The task in this exercise is to find the strain along [11-20] under uniaxial stress that brings the uniaxial stress of Li2TaNbO6 (R-3) to -4.948 GPa, to within 0.700 GPa, using MACE-MPA-0 as implemented in MACE. Calculations are available only at the following settings: -3, -1.5, +1.5 and +3 %.

We begin at -3 % and obtain -6.682 GPa. Physics tells us that more stretching needs more tensile stress. With the current value too low, the search moves to +1.5 %, which gives 3.258 GPa. The target lies between the results at -3 % and +1.5 %, so we try -1.5 %, which lies between them. It gives -3.319 GPa. The settings -3 % and -1.5 % are neighbours, and the target of -4.948 GPa lies between their results, yet neither result is close enough. The nearer one is -1.5 %, with -3.319 GPa. A straight line between the two results reaches the target at about -2.2 %.